Dependence of the volume per atom of Cd2Co3Cu3N2 (P-4m2) on biaxial strain in the (001) plane

Calculations with PET-OMat-S, carried out in UPET, are used to find the biaxial strain in the (001) plane that brings the volume per atom of Cd2Co3Cu3N2 (P-4m2) to 11.98 Å³, within 0.01 Å³. The data cover the settings 0, +0.8, +1.6 and +2.4 % and no others.

The search begins at 0 %, with a result of 11.88 Å³.

It is known that stretching a crystal usually gives it more volume. With the current value too low, the next run uses +0.8 % and yields 11.98 Å³.

That result meets the target of 11.98 Å³ within the tolerance, so no further runs are needed.